At what thickness of a film with (100) faces does GeO2 (P4_2/mnm) reach a band gap of 3.86 eV, to within 0.02 eV? I run HSE06@PBE calculations in GPAW 26.7.0 to answer that. These values use structures that I first relax with PBEsol. Keep in mind that the setup allows 4.4, 6.6, 8.8 and 11.1 Å and nothing else.

My first run is at 6.6 Å. It gives 3.92 eV.

That is too high, and one run does not tell me which way to go, so I make a second run at 11.1 Å. It gives 3.74 eV.

The target lies between the results at 6.6 Å and 11.1 Å, so I try 8.8 Å, which lies between them. It gives 3.87 eV.

That meets the target: at 8.8 Å the value is 3.87 eV, after three runs in all.

For reference, this table collects every run from the text above, in the order in which I ran them.

<table>
<tr><th>thickness (Å)</th><th>band gap (eV)</th></tr>
<tr><td>6.6</td><td>3.92</td></tr>
<tr><td>11.1</td><td>3.74</td></tr>
<tr><td>8.8</td><td>3.87</td></tr>
</table>